## Crystals of space group F-43m: a search on electron mean free path at 300 K

We look for a crystal among 9 crystals of space group F-43m with an electron mean free path at 300 K of 18.36 nm. A deviation of up to 0.60 nm is accepted. Each candidate is calculated separately with the unnamed plane-wave code at the r2SCAN level.

For each candidate, the Fermi velocity is known from earlier calculations. The table lists these values.

| candidate | mean Fermi velocity (×10⁵ m/s) |
|---|---|
| TaNb2W | 6.19 |
| TiVIrMo | 3.53 |
| TiTaRuW | 4.75 |
| TaRuWMo | 4.18 |
| TaWMo2 | 7.59 |
| AlNiWMo | 3.25 |
| TiAlCuIr | 2.98 |
| TiIrWMo | 3.76 |
| TiAlCuRh | 3.08 |

In earlier results for crystals of space group F-43m, candidates whose Fermi velocity is higher mostly have an electron mean free path at 300 K that is longer. We rely on this when choosing.

1. Candidate 1 is AlNiWMo. It gives 4.08 nm.
2. The result is below the target. The next candidate should have a higher Fermi velocity. We take TaWMo2, whose Fermi velocity is 7.59 ×10⁵ m/s, and get 18.39 nm.

The result is close enough to the target. So this crystal is the one we wanted.